Among 11 crystals that contain aluminium, one with a formation energy of -2.339 eV/atom is sought, within 0.090 eV/atom. The candidates are calculated one by one with SevenNet-l3i5 in SevenNet. The table below lists the volume per atom of each candidate. These values come from earlier calculations.

| candidate | volume per atom (Å³) |
|---|---|
| Al7SbAs2P4 (Cm) | 22.715 |
| Al2In2Sb3As (Pmm2) | 31.362 |
| Al4CuRh (P4/mmm) | 16.948 |
| GaAlSb2 (C222) | 23.988 |
| Ti3V3Al2C4 (P-3m1) | 12.000 |
| Al3GaAs2P2 (Pmm2) | 22.045 |
| MnAlFe2 (Heusler) | 11.464 |
| Al4CO4 (Cmc2_1) | 12.682 |
| Al3SbAsP (P3m1) | 24.630 |
| YSc4Al2N7 (I4mm) | 11.372 |
| TaAlO4 (Pnc2) | 10.400 |

Candidates are chosen with one trend in mind. In earlier results for crystals that contain aluminium, those with a larger volume per atom mostly show a higher formation energy. For Al3GaAs2P2, the first candidate, the formation energy is -0.526 eV/atom. The value is too high. The next crystal, TaAlO4, has a smaller volume per atom of 10.400 Å³. The result is -2.881 eV/atom. A straight line through the last two results puts the target at a volume per atom of about 13.080 Å³. Of the crystals left, Al4CO4 comes nearest, with 12.682 Å³. It gives -2.316 eV/atom. This crystal is the one that was searched for.